Finding the biaxial strain in the (001) plane at which GaBAs2 (P-4m2) reaches a target strain normal to the plane

The task is to find the biaxial strain in the (001) plane at which GaBAs2 (P-4m2) has a strain normal to the plane of 0.84 %, to within 0.20 %. Calculations with r2SCAN, performed in VASP 6.6.1, provide the answer. Runs are available at -2.4, -1.2, +1.2 and +2.4 % and at no other settings.

Starting at -2.4 %, the value comes out as 1.47 %. The value obtained so far is too high. Since a crystal that is stretched in a plane usually gets thinner across it, the next run uses -1.2 %, which gives 0.74 %. This agrees with the target of 0.84 % within the tolerance, which concludes the search after two runs.